This section searches 10 films that contain oxygen for a crystal with an electron affinity of 5.085 eV, allowing a deviation of 0.100 eV. Calculations with LDA in SIESTA are carried out for one candidate after another. The crystal structures were relaxed beforehand with a different method, PBE.

From earlier calculations, the band gap is known for every candidate. The values are shown below.

```
candidate        crystal structure    film  band gap (eV)
AlGaO3(10-11)                  R-3  16.3 Å          2.390
MgGaInO4(11-20)                R3m   5.1 Å          1.376
Li2TaNbO6(010)                Amm2   6.6 Å          3.742
Mg3ZnO4(100)                I4/mmm   6.4 Å          2.472
LiNbO3(11-20)                  R3c   5.2 Å          3.425
ZnSnO3(11-20)                  R3c   5.4 Å          1.097
MgCO3(110)                    Pnma   7.0 Å          3.523
CaZrO3(100)                   Pnma  11.6 Å          3.847
HfGeO4(001)                 I4_1/a   7.9 Å          3.360
LiTaO3(11-20)                  R3c   7.8 Å          2.899
```

Earlier results for films that contain oxygen show that those with a larger band gap mostly have a smaller electron affinity. This guides the choice of candidates.

1. The first calculation is made for LiNbO3(11-20) and yields 3.097 eV.
2. The value falls short of the target. The next choice is MgGaInO4(11-20), which has a smaller band gap of 1.376 eV, and the calculation gives 4.622 eV.
3. Since the result is below the target, a crystal with a smaller band gap is chosen next. This is ZnSnO3(11-20), whose band gap is 1.097 eV, and its result is 5.766 eV.

The search ended without a match. Judging from the results so far and the rule that guided the search, the sought crystal should have a band gap between 1.097 eV and 1.376 eV, but none of the untried candidates falls in that range. The closest result, 4.622 eV, belonged to MgGaInO4(11-20).